Target for this search: a Fermi velocity of 2.16 ×10⁵ m/s for TiVMnCo (P4mm), within 0.01 ×10⁵ m/s, set by choosing the biaxial strain in the (001) plane. The runs are done with PBEsol in ABINIT. All structures come from an earlier relaxation with PBE. Runs are possible only at the following settings: -0.75, 0, +0.75 and +1.5 %.

The first run, at +0.75 %, gives 2.19 ×10⁵ m/s. As the value is above the target and the direction is not yet known, a run at +1.5 % follows. The result is 2.20 ×10⁵ m/s.

Going the other way instead, the run at −0.75 % gives 2.12 ×10⁵ m/s. Since −0.75 % and +0.75 % bracket the target, 0 % is tried next and gives 2.16 ×10⁵ m/s. This lies within the tolerance, so the search ends here.